# Search over pressure for a target lattice parameter c of GaBP2 (P-4m2)

Task: find the pressure at which GaBP2 (P-4m2) has a lattice parameter c of 5.116 Å ± 0.003 Å, using PET-OMat-S in UPET 0.3.1. Runs can be done only at 0, 1.5, 3 and 4.5 GPa.

Starting point: 1.5 GPa, giving 5.154 Å. So far the result is too high, and pressure usually shortens the lattice parameters. The search therefore moves to 4.5 GPa and obtains 5.115 Å. That meets the target 5.116 Å within the tolerance. Search complete after two runs. Between the runs, interpolation gives about 4.42 GPa for a value of exactly 5.116 Å.